A crystal with a chosen Young's modulus from among crystals of space group P4/mmm that contain fluorine

Among 10 crystals of space group P4/mmm that contain fluorine, we look for a Young's modulus of 83 GPa, allowing 2 GPa. Candidates are calculated one after another with PBEsol in Quantum ESPRESSO.

We start from the mean nearest-neighbour distance of the candidates, as found in earlier calculations.

```
candidate  mean nearest-neighbour distance (Å)
CaCdF4                                  2.3414
Rb2IF                                   3.4027
Rb2ClF                                  3.0994
BaPbF4                                  2.5865
Ca2SbF                                  2.6004
K2ClF                                   2.9473
Ba2SbF                                  2.9253
CaPbF4                                  2.4110
Rb2BrF                                  3.2153
KLiF2                                   2.4501
```

Since earlier results for crystals of space group P4/mmm that contain fluorine mostly pair a larger mean nearest-neighbour distance with a lower Young's modulus, we choose candidates accordingly.

CaCdF4 comes first, and its Young's modulus is 96 GPa. The result is above the target. Next is BaPbF4, with a larger mean nearest-neighbour distance of 2.5865 Å, giving 66 GPa. The last two results point, on a straight line, to a mean nearest-neighbour distance of about 2.4476 Å. The nearest remaining crystal is KLiF2, with 2.4501 Å, giving 60 GPa. The result for KLiF2 breaks the rule of thumb, a reminder that the mean nearest-neighbour distance is not the only factor. The search continues. Since the value falls short, we try CaPbF4, whose mean nearest-neighbour distance is smaller at 2.4110 Å. It gives 82 GPa. That matches the target of 83 GPa, so this is the crystal sought.